### Matching a wanted band gap within crystals that contain gallium

The aim here is to find, among 13 crystals that contain gallium, one with a band gap of 0.84 eV to within 0.08 eV. Each candidate gets its own PBEsol calculation in GPAW, one after the other. The crystal structures were relaxed beforehand with PBE. Each candidate's mean atomic mass is known in advance, and the list is below.

```
candidate          mean atomic mass (u)
Ba3GaPO7 (P6_3mc)                    52
Al2Ga2AsP3 (Amm2)                    45
Lu2GaInO6 (P-6m2)                    63
YScGa2N4 (Cm)                        41
GaHg (P2_13)                        135
ScAl2Ga2N5 (P-1)                     31
AlGaIn4P6 (Cm)                       62
Ga3SbAsP (P3m1)                      73
AlGa2SbAs2 (Cm)                      73
Ga4AsN3 (Pmm2)                       49
YGaN2 (P3m1)                         47
AlGaInP3 (P3m1)                      51
AlGaSbN (P-6m2)                      58
```

Previous calculations on crystals that contain gallium show a pattern: where the mean atomic mass is higher, the band gap is mostly smaller. This steers our choice. The first candidate is Al2Ga2AsP3, and it gives 1.32 eV. The result is above the target, so the next pick has a higher mean atomic mass. That is AlGaSbN, with 58 u, and it gives 0.00 eV. To bring the value up to the target, we chose a crystal with a lower mean atomic mass, namely YGaN2 at 47 u. The result is 0.82 eV. With that, we have found the crystal we wanted, and no further candidates need checking.